### Crystals that contain aluminium: crystal with a given mean nearest-neighbour distance

Question: which of the 13 crystals that contain aluminium has a mean nearest-neighbour distance of 2.4075 Å, within 0.0300 Å? The mean nearest-neighbour distance is calculated with MACE-MPA-0 in MACE, one candidate at a time. Known in advance, the mean atomic mass of every candidate:

| candidate | structure | mean atomic mass (u) |
|---|---|---|
| Sc2AlInS6 | R3 | 42.4 |
| HfCrAlN3 | I4mm | 49.9 |
| AlGa6As3P4 | R3m | 56.7 |
| Ga3AlN4 | Pmc2_1 | 36.5 |
| HfTiAlCuO6 | R3 | 41.3 |
| La3TiAl2O9 | Cmmm | 44.2 |
| Al2CuAgTe4 | I-42m | 92.0 |
| AlGa4InAs6 | Cm | 72.5 |
| Cs2NaAlF6 | Fm-3m | 43.0 |
| Al2Cu3Ag3 | R-3m | 71.0 |
| VMnAlC | P3m1 | 36.2 |
| NbAl2Ni | I-4m2 | 51.4 |
| AlNiCu | Pmmm | 49.7 |

In earlier results for crystals that contain aluminium, the mean nearest-neighbour distance is mostly larger where the mean atomic mass is higher. This is used to select among the candidates. The first candidate is Al2CuAgTe4. Its mean nearest-neighbour distance: 2.6446 Å. Above the target, so the choice moves to a lower mean atomic mass. AlGa4InAs6 (72.5 u) gives 2.4950 Å. The last two results, joined by a straight line, place the target near a mean atomic mass of 61.1 u. AlGa6As3P4, with 56.7 u, comes nearest and gives 2.4060 Å. The result matches the target 2.4075 Å, so this is the crystal looked for. The search stops after three runs.